Which of 14 crystals of space group R3m has a mean nearest-neighbour distance of 2.183 Å, within 0.030 Å? To answer this, the mean nearest-neighbour distance is computed with rev-vdW-DF2, using VASP 6.6.1, for one candidate at a time. The mean atomic mass of each candidate is already known and is listed in the table below.

```
candidate    mean atomic mass (u)
ZrSi4Ge4C                    50.6
AlBSbAs                      58.6
NbSi4Ge4C                    50.8
SiSnAsP                      63.2
Si3PbC6                      36.4
Tl4GeC2                     130.6
Mg3HgTe4                     98.0
Bi2SeO2                     105.8
GaAgO2                       52.4
NbSe2                        83.6
PtSiSnC                      88.5
SnSb2Te2Se2                 110.8
GaAuIN                      101.9
VGaGe2                       66.5
```

Earlier results for crystals of space group R3m indicate that the mean atomic mass and the mean nearest-neighbour distance mostly rise together. Candidates with a higher mean atomic mass are therefore expected to have a larger mean nearest-neighbour distance. The first candidate is Si3PbC6, whose mean nearest-neighbour distance comes out as 1.833 Å. The result lies below the target, so the search turns to VGaGe2, whose mean atomic mass of 66.5 u is higher. Its calculated value is 2.715 Å. From the last two results, a linear estimate puts the target at a mean atomic mass of about 48.3 u. The best match among the remaining candidates is ZrSi4Ge4C, with 50.6 u. It gives 2.272 Å. The interval from 36.4 u to 50.6 u is where, according to the results and the guiding rule, the mean atomic mass of the wanted crystal should lie. None of the candidates not yet computed falls inside it, and the search therefore ended without a result. Its closest approach was ZrSi4Ge4C, at 2.272 Å.